# Maximum zone-centre phonon frequency without LO shift across crystals that contain phosphorus: looking for a match

Question for this entry: which of the 12 crystals that contain phosphorus reaches a maximum zone-centre phonon frequency without LO shift of 751.26 cm⁻¹ (within 20.00 cm⁻¹)? Each candidate gets its own PBEsol calculation in Quantum ESPRESSO 7.5. The bulk modulus for every candidate is known from previous runs. Here they are:

| candidate | bulk modulus (GPa) |
|---|---|
| B2PN (Pmc2_1) | 235.31 |
| SrRh2P2 (I4/mmm) | 95.10 |
| Zn2InPN4 (I-4) | 176.94 |
| BPS4 (I-4) | 38.93 |
| B4AsP3 (I-42m) | 162.32 |
| Al2InAsP2 (Imm2) | 75.35 |
| GaB2P3 (I-4m2) | 132.48 |
| AlGaBP3 (P3m1) | 99.00 |
| Sr2AuP (Heusler) | 50.85 |
| Al4PN3 (P3m1) | 151.47 |
| AlP (rock salt) | 108.78 |
| RbBa2PCl2 (P-6m2) | 24.67 |

For crystals that contain phosphorus, earlier results suggest that when the bulk modulus is higher, the maximum zone-centre phonon frequency without LO shift is mostly higher as well. That guides my next pick. For Zn2InPN4, the first candidate, the result is 850.79 cm⁻¹. Too high. I moved to Al4PN3, whose bulk modulus is lower (151.47 GPa), and got 752.45 cm⁻¹. Good enough: this crystal meets the target, and it took two runs.